**Selection from crystals that contain germanium by volume per atom**

Among 8 crystals that contain germanium, a crystal with a volume per atom of 26.1 Å³, within 0.6 Å³, was sought. The volume per atom was calculated for one candidate at a time with PET-OMAD-S in UPET. For all candidates, the mean atomic mass is already known and is given in the following table.

```
candidate,structure,mean atomic mass (u)
SiGe2Pb,Ima2,95
NbGeO4,I-4m2,38
SiGe4Sn,C2,73
SiGe9,I-4m2,68
Ge3SnTe4,Cm,106
GeO2,P4_2/mnm,35
Ge2SnC,P-6m2,69
TiPdPt2Si3Ge,Pm,88
```

For crystals that contain germanium, earlier results indicate that the volume per atom tends to be larger when the mean atomic mass is higher. This was used to select the next candidate.

For Ge3SnTe4, the first candidate, the calculated volume per atom is 27.3 Å³. The result is too high. The next candidate, SiGe2Pb, has a lower mean atomic mass (95 u) and gives 26.0 Å³. This crystal meets the criterion, and the search stops here.